The aim is a crystal among 13 crystals that contain vanadium whose mean nearest-neighbour distance is 2.7735 Å, within 0.0300 Å. The mean nearest-neighbour distance is obtained with PBE in GPAW for one candidate after another.

For each candidate, the mean atomic mass is known in advance:

```
candidate,structure,mean atomic mass (u)
VPd3,I4/mmm,92.55
NbVZn6,P4/mmm,67.02
VWSi2,Pmm2,72.74
ScVC2,R-3m,29.98
Ti2VSi6,Fmmm,35.02
VFe2Si,Heusler,47.68
VN,rock salt,32.47
ZrHfVRe3,P6_3mc,146.55
VWO4,Cmmm,49.80
NbVC2,Fd-3m,41.97
Ta2V2Si7Ge,Imm2,61.08
ZrVH3,Cmcm,29.04
Zr2NbVSi4,Pmmm,54.83
```

Earlier results for crystals that contain vanadium show that those with a higher mean atomic mass mostly have a larger mean nearest-neighbour distance. This trend guided the choice of candidates.

VPd3 comes first and gives a mean nearest-neighbour distance of 2.7375 Å. Too low, so the search moves to a higher mean atomic mass. ZrHfVRe3, with 146.55 u, gives 2.7576 Å. This is the crystal that was looked for, and the search ends.